Band gap on the k-point mesh screening across crystals of four elements

The task is to find which of 13 crystals of four elements has a band gap on the k-point mesh of 0.63 eV, within 0.10 eV. Single-candidate runs with PBE+U in VASP 6.6.1 are used. Zero stands for any gap under 0.1 eV. Table: formation energy of the candidates, from earlier calculations.

| candidate | structure | formation energy (eV/atom) |
|---|---|---|
| Li4Mn5Fe3O16 | Cm | -1.95 |
| Mn2Ni2OF6 | Fd-3m | -2.40 |
| Na4Cr3NiO8 | P2/m | -2.04 |
| RbNiPO4 | Pna2_1 | -2.30 |
| CsTlCoO2 | Cccm | -1.03 |
| V2MnCu2O8 | P-1 | -1.84 |
| Na2NbNi3O8 | R-3m | -1.64 |
| Al3Fe2AgO8 | R3m | -2.36 |
| Ga2In2Ni2O9 | Pbam | -1.50 |
| Eu2Y4FeCu | Pmc2_1 | 0.06 |
| V2ZnPb3O9 | P-3m1 | -1.90 |
| SrCrCuF6 | P-31c | -3.02 |
| LiCo2Rh3O8 | R3m | -1.39 |

The selection uses a trend seen in earlier results for crystals of four elements: a higher formation energy mostly comes with a smaller band gap on the k-point mesh.

Run 1: Na2NbNi3O8, band gap on the k-point mesh 0.00 eV. The value is below the target. The next candidate, Na4Cr3NiO8, has a lower formation energy (-2.04 eV/atom) and gives 0.61 eV. This crystal satisfies the tolerance for the target value 0.63 eV, which ends the search after two runs.